**Crystals that contain silver with a prescribed mean nearest-neighbour distance**

Search among 14 crystals that contain silver for a mean nearest-neighbour distance of 2.1165 Å, within 0.0300 Å. Each candidate is calculated separately with PBEsol, using CP2K. Known in advance for every candidate: the mean atomic mass.

| candidate | structure | mean atomic mass (u) |
|---|---|---|
| AlCd2AgSe4 | I-42m | 84.44 |
| In3Ag5O4 | C2/m | 78.98 |
| NaAgO | half-Heusler | 48.95 |
| Ag2SnF6 | P-31m | 49.83 |
| In4CuAg3S8 | Pm | 68.93 |
| AgPO3 | Fd-3m | 37.37 |
| Ta3Ag | P2/m | 162.68 |
| Al2Ag2SeS3 | C2 | 55.61 |
| CoAgO2 | R-3m | 49.70 |
| Ag2H | CdI2 type | 72.25 |
| ZrCrAgTe4 | P2/m | 108.78 |
| AlAg2 | I4/mmm | 80.91 |
| SrAg2S2 | I4_1/amd | 73.50 |
| ZrCu2Ag | Heusler | 81.55 |

The choice is guided by earlier results for crystals that contain silver: in these, a higher mean atomic mass mostly comes with a larger mean nearest-neighbour distance.

1. The first candidate is ZrCu2Ag. Its mean nearest-neighbour distance comes out at 2.7061 Å.
2. To lower the result, AgPO3 is taken next, with a lower mean atomic mass of 37.37 u. It gives 1.8661 Å.
3. A straight line through the last two results puts the target at a mean atomic mass of about 50.54 u. Of the remaining candidates, Ag2SnF6 comes nearest (49.83 u). It gives 2.1170 Å.

The tolerance is met, and the search ends with this crystal.